This section looks for one among 10 films that contain oxygen with an electron affinity of 2.753 eV, within 0.080 eV. Candidates are calculated one at a time with AM05 in Quantum ESPRESSO. The structures used here come from an earlier relaxation with PBEsol. The following table collects known values. It lists the band gap of each candidate, as found in earlier calculations.

| candidate | crystal structure | film | band gap (eV) |
|---|---|---|---|
| Al2O3(001) | C2/m | 10.9 Å | 2.7 |
| GeO2(001) | rutile | 7.2 Å | 0.6 |
| SiO2(100) | P4_12_12 | 5.0 Å | 5.7 |
| ZnO(110) | zinc blende | 9.7 Å | 1.2 |
| CdGeSnO4(010) | – | 10 Å, Ge at the surface | 1.5 |
| Al3GaO6(100) | – | 12 Å, Ga at the surface | 3.7 |
| TiSiO4(001) | P2_1 | 4.8 Å | 1.1 |
| TiO2(010) | Pbca | 13.8 Å | 2.3 |
| ScInO3(100) | C2/m | 11.5 Å | 2.1 |
| Cd2SnO4(010) | – | 10 Å, Cd at the surface | 0.7 |

Earlier results for films that contain oxygen show that those with a larger band gap mostly have a smaller electron affinity. This guides the choice.

The search starts with ZnO(110). It gives 4.782 eV.

This is too high. So the next candidate should have a larger band gap. It is Al3GaO6(100), with a band gap of 3.7 eV. It gives 3.428 eV.

Since this is too high, SiO2(100) is chosen next. Its band gap, 5.7 eV, is larger. It gives 2.800 eV.

The value is close enough to 2.753 eV. This crystal is therefore the answer.